The question is which of 11 crystals of space group Pm has an effective hole mass of 0.121 mₑ, within 0.020 mₑ. I answer it by calculating the candidates one after another with r2SCAN in GPAW. The starting point was a set of structures relaxed earlier with PBEsol. For each candidate, the band gap from earlier calculations is listed below.

| candidate | band gap (eV) |
|---|---|
| Ga2Sb2As3P | 1.0 |
| MgCd3Te2Se2 | 1.0 |
| Al2GaBN4 | 4.3 |
| AlGa7SbAs5P2 | 0.7 |
| AlGaIn6P8 | 1.2 |
| Al2GaInSb4 | 0.6 |
| AlGa2InP4 | 1.6 |
| LaYH2O4 | 4.5 |
| Cd3HgTe2Se2 | 0.4 |
| AlGa2InAs2P2 | 0.9 |
| GeSnS2 | 0.5 |

For crystals of space group Pm, the effective hole mass is mostly larger where the band gap is larger, according to earlier results. This guided my choice.

The first candidate is AlGa2InAs2P2, with an effective hole mass of 0.209 mₑ. The value is above the target. I therefore chose Al2GaInSb4, with its smaller band gap of 0.6 eV, and got 0.128 mₑ. This crystal is the one that matches the target of 0.121 mₑ, so the search is complete.